Target: a volume per atom of 18.901 Å³, within 0.600 Å³, among 10 crystals of space group R-3m. Candidates are calculated sequentially with PET-OMat-S+D3(BJ) in UPET. Each candidate's mean atomic mass has already been determined and is shown in the following table.

\begin{tabular}{lr}
\hline
candidate & mean atomic mass (u) \\
\hline
BaNb2P2O11 & 35.07 \\
AlAgO2 & 41.71 \\
ZrBrN & 61.71 \\
MgTe & 75.95 \\
Cu7AgO4 & 51.39 \\
TaVO4 & 49.31 \\
ZnCl2 & 45.43 \\
BaSrO2 & 64.24 \\
Sb2S3 & 67.94 \\
CsPt2S3 & 103.21 \\
\hline
\end{tabular}

Among crystals of space group R-3m, a higher mean atomic mass has mostly gone with a larger volume per atom in earlier results. The search uses this to decide which candidate to try.

The first candidate is CsPt2S3, with a calculated volume per atom of 25.119 Å³. Too high. The next choice is Sb2S3, whose mean atomic mass of 67.94 u is lower, and it yields 23.858 Å³. As the value exceeds the target, a crystal with a lower mean atomic mass is chosen next. This is Cu7AgO4, at 51.39 u, and the result is 13.283 Å³. Drawing a straight line through the two most recent results points to a mean atomic mass near 60.18 u. We therefore try ZrBrN (61.71 u) and obtain 18.586 Å³. As this falls within the tolerance, the search ends with this crystal after four runs.